### Mean nearest-neighbour distance as a selection criterion for crystals of four elements

This section describes a search among 11 crystals of four elements for one whose mean nearest-neighbour distance equals 2.4818 Å, within 0.0300 Å. Each candidate is calculated individually with PBE+D3(BJ) in VASP. The known values of mean atomic mass for the candidates are given below.

| candidate | mean atomic mass (u) |
|---|---|
| Al2Tl2Se3S (P3m1) | 91.46 |
| Ga4In4Se5S3 (Pm) | 76.83 |
| CdHgI2Br2 (Pmm2) | 121.10 |
| Re4Te3Se2S3 (P3m1) | 115.15 |
| ZrMoPBr (Pmm2) | 74.51 |
| W3MoTe2Se6 (Pm) | 114.71 |
| Al5InAs3N3 (P3m1) | 43.04 |
| MgZn2Si3N6 (Cm) | 26.95 |
| BiSbAs2I2 (P-6m2) | 122.40 |
| Nb3MoSe3S5 (Pm) | 64.32 |
| Cd2AsPTe6 (Cm) | 109.63 |

The selection of candidates is guided by earlier results for crystals of four elements, in which a higher mean atomic mass mostly goes with a larger mean nearest-neighbour distance. Starting with Re4Te3Se2S3, the result obtained is 2.5323 Å. This is too high, so a crystal with a lower mean atomic mass is chosen next: Cd2AsPTe6, with a mean atomic mass of 109.63 u. It gives 2.5905 Å. The outcome for Cd2AsPTe6 runs against the rule of thumb, as it moves away from the target. The mean atomic mass is therefore not a complete guide, and further candidates are considered. As the result is too high, a candidate with a lower mean atomic mass is taken next. For Al2Tl2Se3S (91.46 u), the calculation gives 2.5567 Å. Fitting a straight line to the last two points gives a mean atomic mass of roughly 51.20 u for the target. Among the candidates left, Al5InAs3N3, with 43.04 u, is closest. Its result is 2.0914 Å. From the last two results, a linear estimate indicates a mean atomic mass of approximately 83.67 u. The next candidate is therefore Ga4In4Se5S3 (76.83 u), with the result 2.4835 Å. With this result the search is complete after five runs. The crystal matches 2.4818 Å within the tolerance.